Which of the crystals of space group Immm has the formation energy we need

To find a crystal with a formation energy of -0.523 eV/atom (within 0.070 eV/atom) among 10 crystals of space group Immm, I ran PBEsol calculations in VASP 6.6.1, one candidate after another.

Here are the mean nearest-neighbour distances of the candidates, as known from previous calculations:

| candidate | mean nearest-neighbour distance (Å) |
|---|---|
| Al6Co2Pt | 2.4393 |
| YSc2N3 | 2.2571 |
| BaGdSi4 | 2.6450 |
| Sc4AlN5 | 2.1694 |
| Sr2CdPt2 | 2.8921 |
| NiRh2 | 2.5721 |
| InSb | 3.0053 |
| MgHg2TeSe2 | 2.8223 |
| Cd3Te2Se | 2.8846 |
| TiV2C3 | 2.0765 |

I chose candidates with one trend in mind: in earlier results for crystals of space group Immm, those with a larger mean nearest-neighbour distance tend to have a higher formation energy. MgHg2TeSe2 was calculated first and gave a formation energy of -0.373 eV/atom. Being above the target, this pointed towards a smaller mean nearest-neighbour distance, so I took BaGdSi4 next, with a mean nearest-neighbour distance of 2.6450 Å, and got -0.453 eV/atom. So this is the crystal in question, and the search ended after two runs.